The question is at which thickness of a film with (11-20) faces the surface energy of MgGeN2 (P3m1) reaches 1.237 J/m², within 0.002 J/m². Calculations with PBEsol in GPAW answer it. Runs can be carried out at 4.8, 6.4, 8 and 9.6 Å and at no other settings.

The search starts at 4.8 Å. The result is 1.408 J/m².

With the starting setting at the edge of what is available and its result above the target, the search can only proceed in one direction. It moves to 8 Å, where the calculation returns 1.232 J/m².

Between 4.8 Å and 8 Å the value crosses the target. The next setting, 6.4 Å, lies in that range. It yields 1.238 J/m².

The result falls inside the tolerance. The search is complete.

Here is the complete list of runs described above. They appear in the order in which they were carried out.

| thickness (Å) | surface energy (J/m²) |
|---|---|
| 4.8 | 1.408 |
| 8 | 1.232 |
| 6.4 | 1.238 |